Among 14 crystals that contain indium, we want one whose formation energy comes to −1.05 eV/atom, within 0.04 eV/atom. Calculations run one candidate at a time with PBE in Quantum ESPRESSO 7.5.

From earlier calculations, the volume per atom is already known for every candidate:

```
candidate    structure  volume per atom (Å³)
InP          NiAs type                21.560
InNiO3        P6_3/mmc                11.389
AlGa2InSb4          Pm                31.538
YSc4Ga2InN8       C222                11.801
In8As3P5            Pm                27.523
Ga4InAs5           R3m                24.903
In5SbP4           Imm2                28.294
AlIn5P6             Cm                25.341
BaIn4Si3        P4/mmm                26.343
YInN2         I4_1/amd                13.955
GaIn5P6           P3m1                25.458
In5AsP4           Imm2                26.997
YAl2InN4         P-42m                13.638
ScAl2InN4          I-4                12.757
```

Past results for crystals that contain indium point the way: a larger volume per atom has mostly come with a higher formation energy, and the choice follows from that. The first candidate is In8As3P5, and its formation energy comes out as −0.23 eV/atom. The value lies above the target, and YAl2InN4, whose volume per atom of 13.638 Å³ is smaller, is tried next. The result is −0.89 eV/atom. Being too high, this points towards a smaller volume per atom. The candidate InNiO3, with a volume per atom of 11.389 Å³, gives −1.12 eV/atom. The linear estimate from the last two results is a volume per atom of about 12.073 Å³. We take YSc4Ga2InN8, at 11.801 Å³ the nearest one left, and get −1.04 eV/atom. This crystal meets the requirement, which finishes the search after four runs.